### Finding the biaxial strain in the (001) plane at which YTaO4 (P2/c) reaches the wanted density

The question was what biaxial strain in the (001) plane brings the density of YTaO4 (P2/c) to 7.421 g/cm³, give or take 0.020 g/cm³. I searched for the answer with PET-MAD-S 1.6 in UPET. Runs are possible only at -1.2, 0, +1.2 and +2.4 %.

I started at 0 % and got 7.540 g/cm³.

The value so far was too high. Since stretching a crystal usually lowers its density, I knew which side to go to, and the next run at +1.2 % gave 7.423 g/cm³. Close enough to the target, so I stopped here.